This part of the data set asks which of 12 crystals of space group P6/mmm has a volume per atom of 25.0 Å³, within 0.6 Å³. The volume per atom is calculated for one candidate at a time with PBE in VASP 6.6.1.

The following table shows the mean atomic mass of all candidates, known in advance.

| candidate | mean atomic mass (u) |
|---|---|
| Sm2Lu3Fe19B6 | 65.1 |
| SmCo4B | 66.2 |
| Sm2CoSn3 | 119.3 |
| Mg2WB6 | 33.0 |
| TaCo6Ge6 | 74.6 |
| AgBi2 | 175.3 |
| LaCo5 | 72.3 |
| Ru6MoSi6 | 67.0 |
| NaNi3C | 42.2 |
| Dy3Fe4Ni9B2 | 70.0 |
| HoFe3Ge2 | 79.6 |
| La3Mn4Ni9B2 | 65.9 |

Among crystals of space group P6/mmm, earlier results suggest that a higher mean atomic mass mostly goes with a larger volume per atom. The search uses this to choose the next candidate.

1. The search begins with SmCo4B, which gives 12.6 Å³.
2. To bring the result up, the search picks a crystal with a higher mean atomic mass: Sm2CoSn3 (119.3 u). It gives 25.2 Å³.

This crystal fits the search, and no further candidates are needed.